The aim is to find the biaxial strain in the (0001) plane at which the in-plane stress of LiAlO2 (R-3m) reaches 6.1 GPa, within 1.0 GPa. Calculations with rigid-ion Morse in LAMMPS 22 Jul 2025 are used to answer this. Because the runs were restricted to -2.4, -1.2, +1.2 and +2.4 %, intermediate settings are not considered here.

A first calculation is made at −1.2 % and gives −6.6 GPa.

It is known that more stretching needs more tensile stress. With the current value too low, the search therefore continues at +1.2 %, where the result is 6.0 GPa.

This lies within the tolerance, and the search ends.